## Screening of crystals that contain cadmium for a target formation energy

Among 11 crystals that contain cadmium, one with a formation energy of -0.3326 eV/atom, within 0.0200 eV/atom, is sought. The formation energy is calculated for one candidate at a time at the PBEsol level with VASP.

Below, the candidates are given with the mean nearest-neighbour distance known from earlier calculations.

| candidate | mean nearest-neighbour distance (Å) |
|---|---|
| Cd7HgS8 (Cm) | 2.53 |
| CaZnCdSb2 (P3m1) | 2.86 |
| CdPb3Te4 (Imma) | 3.07 |
| ZnCdSe2 (P3m1) | 2.49 |
| CdSnH2O4 (Pm) | 1.42 |
| MgZnCd4Te6 (Cm) | 2.73 |
| MgMnCd2S4 (Pm) | 2.43 |
| CaCdPd2 (Heusler) | 2.88 |
| Cd2Hg2TeSeS2 (Amm2) | 2.60 |
| Cd2HgS3 (P3m1) | 2.53 |
| Zn3CdS4 (Pm) | 2.34 |

Earlier results for crystals that contain cadmium show that a larger mean nearest-neighbour distance mostly goes with a higher formation energy, and this trend is used to guide the choice of candidates.

The first candidate, MgZnCd4Te6, yields a formation energy of -0.4503 eV/atom.

The result lies below the target, and the next candidate is therefore CaCdPd2, whose mean nearest-neighbour distance is larger at 2.88 Å. A value of -0.5210 eV/atom is obtained.

The value obtained for CaCdPd2 does not follow the expected trend, suggesting that factors other than mean nearest-neighbour distance play a role. Further candidates are calculated. As the result is too low, CdPb3Te4 is calculated next, its mean nearest-neighbour distance of 3.07 Å being larger. It yields -0.3293 eV/atom.

This crystal is therefore the one sought, and the search was ended after three runs.